Using LDA in GPAW 26.7.0, the ionisation energy is calculated for one candidate after another, in order to find which of 11 sheets that contain iodine reaches 6.675 eV within 0.030 eV. The geometries used here come from a relaxation carried out beforehand with r2SCAN+D3(BJ).

Earlier calculations provide the band gap for every candidate, as shown below.

```
candidate,form,band gap (eV)
YSbI6,2 layers,2.60
ZrIN,single layer,1.26
SbI3,2 layers,2.05
SnPbI6,2 layers,0.74
SbAsI6,single layer,2.01
MgI2,3 layers,3.66
HgI2,5 layers,1.14
Mg4I5Br3,2 layers,3.68
BiSbS2I2,2 layers,1.49
BiI3,2 layers,2.36
PbI2,2 layers,2.26
```

Earlier results for sheets that contain iodine show that those with a larger band gap mostly have a higher ionisation energy. This guides the choice of candidates.

Starting with BiSbS2I2, the calculated ionisation energy is 5.671 eV. Since the value is too low, a candidate with a larger band gap is chosen, namely MgI2 (3.66 eV). The calculation gives 6.690 eV. As this agrees with the target value of 6.675 eV within the tolerance, this crystal is the one sought.